Finding the biaxial strain in the (0001) plane that gives GaInSe2 (P3m1) a target minimum direct gap

Using r2SCAN+D3(BJ) in GPAW, we looked for the biaxial strain in the (0001) plane at which the minimum direct gap of GaInSe2 (P3m1) equals 0.96 eV to within 0.02 eV. Only the settings -0.75, 0, +0.75 and +1.5 % are available for runs, so the search is limited to these.

At +1.5 %, the first calculation yields 0.66 eV. The first run used the setting at the very end of the range, and its result came out too low. That leaves only the settings on one side of it, so the next run used 0 %, which gave 0.95 eV. The result is within the tolerance, which completes the search after two runs.